The goal is a density of 6.36 g/cm³, within 0.30 g/cm³, for Ta2NbN3 (P-62m), and the setting we vary is the share of Ta replaced by V. All runs use PET-OMat-S in UPET. The calculations can only be carried out at 0, 25, 50, 75 and 100 %, so the answer has to come from among these settings.

Starting from 0 %, the result is 11.81 g/cm³.

Since the extreme setting we began with gave a value that was too high, the search could only proceed in one direction. Running 25 % next gave 10.54 g/cm³.

The value changed the right way but fell short, so we push on to 50 %, which yields 9.25 g/cm³.

The change was in the right direction but not large enough, so the next run at 75 % goes further and gives 7.84 g/cm³.

Since the last run approached the target without reaching it, we move on to 100 % and obtain 6.39 g/cm³.

This lies within the tolerance of the target, so the search ends here, after five runs.